### Which pressure brings the mean nearest-neighbour distance of HfVWC3 (P-3m1) to a set value

We look for the pressure that brings the mean nearest-neighbour distance of HfVWC3 (P-3m1) to 2.1425 Å, allowing a deviation of 0.0020 Å. The runs are PBE calculations carried out in the unnamed plane-wave code. Calculations are available only at 0, 5, 10 and 15 GPa, so the answer has to be chosen from among these settings.

At 0 GPa, the first run gives a value of 2.1757 Å. We know that pressure usually brings the atoms closer together. With the value so far too high, this tells us to continue with 5 GPa, and that run yields 2.1642 Å. Taking the last two runs as points on a straight line puts the target at roughly 14.4 GPa. Running at 15 GPa, as near to that as the settings allow, gives 2.1432 Å. The result agrees with 2.1425 Å to within the tolerance, and no further runs are needed.